**Finding the biaxial strain in the (001) plane that gives WSe3 (P4/ncc) a chosen minimum direct gap**

The minimum direct gap of WSe3 (P4/ncc) is to be brought to 0.65 eV, within 0.01 eV, by choosing the biaxial strain in the (001) plane. HSE06 calculations in the unnamed plane-wave code are used. Before the calculations, all structures were relaxed with PBE+D3(BJ). Runs can be made at -3, -2, -1 and 0 % only.

The search starts at 0 %. This gives 0.75 eV.
A result that is too high at an extreme setting leaves settings on one side only. The search therefore continued with -2 %. This run gave 0.69 eV.
By a linear estimate, the target lies at about -3.3 %. The run is made at -3 %, the nearest possible setting. It yields 0.65 eV.
The value is within the tolerance of the target, so the search stopped.